The question is at which share of Si replaced by Ge the band gap of Si3N4 (P6_3/m) reaches 4.260 eV, within 0.100 eV. We answer it with PBE+D3(BJ) calculations in Quantum ESPRESSO. Structure relaxation was done first, with PBE, and the values here build on those structures. The settings we can actually compute are 0, 33.3, 50, 83.3 and 100 %, and no others.

The first calculation is at 100 %, and it gives 1.857 eV.

The first run used a setting at the end of the range. Its result was too low. Only settings on one side remain. The next run uses 50 %. It gives 3.079 eV.

From the last two runs, a straight line gives about 2 %. Closest available is 0 %, which gives 4.253 eV.

This is close enough to 4.260 eV, within the tolerance. The search ends after three runs.